The task is to find the biaxial strain in the (001) plane at which Ga4As3P (Amm2) has a volume per atom of 23.435 Å³, to within 0.080 Å³. The calculations use PET-OMat-S in UPET 0.3.1. Only the following settings are available for runs: -3, -1.5, 0, +1.5 and +3 %.

Starting at −3 %, we find 22.241 Å³. Here stretching a crystal usually gives it more volume. With the value so far too low, that places the next run at 0 %, and the result there is 23.058 Å³. From a straight line through the last two points we estimate +1.4 %. The closest setting available is +1.5 %, giving 23.437 Å³. That is within the tolerance, and the search is complete.

The table below lists every run described above, in the order in which it was carried out.

```
strain (%),volume per atom (Å³)
-3,22.241
0,23.058
1.5,23.437
```